### Which pressure gives H3CF (P2_1/c) the maximum zone-centre phonon frequency without LO shift we want?

For H3CF (P2_1/c), which pressure gives a maximum zone-centre phonon frequency without LO shift of 3195.49 cm⁻¹, within 1.00 cm⁻¹? I find out by running HSE06+D3 calculations in VASP. You can choose among 0, 0.5, 1 and 1.5 GPa, since these are the settings at which runs can be done.

My first run, at 0 GPa, gives 3184.83 cm⁻¹. My first run already used a setting at one end of the range, and its value came out too low. That leaves only settings on one side, so I try 1 GPa next. It gives 3206.78 cm⁻¹. Drawing a straight line through the last two results, I expect the target near 0.49 GPa. I run the closest available setting, 0.5 GPa, and get 3195.38 cm⁻¹. This is within the tolerance of the target, so I stop here after three runs.